## A search among crystals that contain chlorine for a chosen shear modulus

The task is to identify, from 10 crystals that contain chlorine, a crystal whose shear modulus equals 29 GPa within 1 GPa. I proceed candidate by candidate, calculating the shear modulus with r2SCAN in the unnamed code. For each candidate I already have the volume per atom from previous calculations, which the following table lists.

| candidate | structure | volume per atom (Å³) |
|---|---|---|
| Ba2Fe2Se2Cl2O | I4/mmm | 22.3 |
| CaClF | P4/nmm | 17.1 |
| Ba4I2BrClF4 | I4mm | 27.6 |
| Ag4Br3Cl | P-43m | 29.5 |
| CsSnCl3 | cubic perovskite | 34.7 |
| K4BrCl3 | R-3m | 32.3 |
| BaSrBiCl | P4/mmm | 38.4 |
| CsRbPb2Cl6 | Pmn2_1 | 32.6 |
| LaSc2S4Cl | P4/mmm | 28.7 |
| K2AlAgCl6 | Fm-3m | 25.2 |

In earlier results for crystals that contain chlorine, the volume per atom and the shear modulus have mostly moved in opposite directions, a larger volume per atom going with a lower shear modulus. I follow this trend in picking the next candidate. A first calculation, for CsRbPb2Cl6, gives 8 GPa. This is too low, so I turned to a crystal with a smaller volume per atom: CaClF, whose volume per atom is 17.1 Å³. It gives 29 GPa. This is the crystal I was looking for, so the search ends here, after two runs.